The question is which strain along [110] under uniaxial stress brings the density of Au2WS4 (P-42m) to 6.930 g/cm³, within 0.006 g/cm³. Calculations with PET-OMat-S+D3(BJ) in UPET answer it. Runs are possible only at -3, -1.5, 0, +1.5 and +3 %.

Starting at +1.5 % yields 6.883 g/cm³.
The value so far is too low. It is known that stretching a crystal usually lowers its density. This points to 0 %. The run there gave 6.905 g/cm³.
A straight line through the last two runs reaches the target near -1.7 %. The nearest available setting is -1.5 %. It gives 6.928 g/cm³.
At -1.5 %, the result is 6.928 g/cm³. This meets the target of 6.930 g/cm³. The search took three runs.